Finding the biaxial strain in the (111) plane that gives CuPd (CsCl type) a chosen mean nearest-neighbour distance

At which biaxial strain in the (111) plane does the mean nearest-neighbour distance of CuPd (CsCl type) reach 2.545 Å, to within 0.002 Å? Calculations with PBEsol in the unnamed plane-wave code are used to find out. Runs are possible at -1.5, -1, -0.5 and 0 % and at no other settings.

A first calculation at 0 % yields 2.565 Å.

As things stand the result is too high. We know that stretching a crystal usually moves its atoms apart, and this points towards -1 %. That setting gives 2.545 Å. This is within the tolerance of the target, and the search is complete.